The search concerned 11 crystals that contain germanium. A minimum direct gap of 4.0 eV, with a tolerance of 0.1 eV, was to be found, and the candidates were calculated one at a time at the PBE level with Quantum ESPRESSO 7.5. The crystal structures had been relaxed beforehand with PBEsol.

The mean atomic mass, already known for each candidate, is listed in the following table.

\begin{tabular}{lr}
\hline
candidate & mean atomic mass (u) \\
\hline
Si4Ge5Sn (I-4m2) & 59 \\
Zr3GeO8 (Cm) & 40 \\
SiGe (Ama2) & 50 \\
Si4GeSn (Imm2) & 51 \\
Cs2GePbI6 (Fm-3m) & 131 \\
HfGe3O8 (Cmmm) & 44 \\
SiGe2 (P3m1) & 58 \\
Si3GeSn2 (I-4m2) & 66 \\
GeSnS4 (I-4) & 53 \\
Si2Ge3PbN8 (C2) & 42 \\
SiGeSn2O6 (R3) & 43 \\
\hline
\end{tabular}

The selection is guided by earlier results for crystals that contain germanium, in which a higher mean atomic mass mostly went with a smaller minimum direct gap.

A first calculation for Si3GeSn2 gave 0.3 eV. Since the last result was too low, a candidate with a lower mean atomic mass was taken. For Zr3GeO8 (40 u), 4.0 eV was obtained. The target of 4.0 eV is thus met within the tolerance, and the search is concluded after two runs.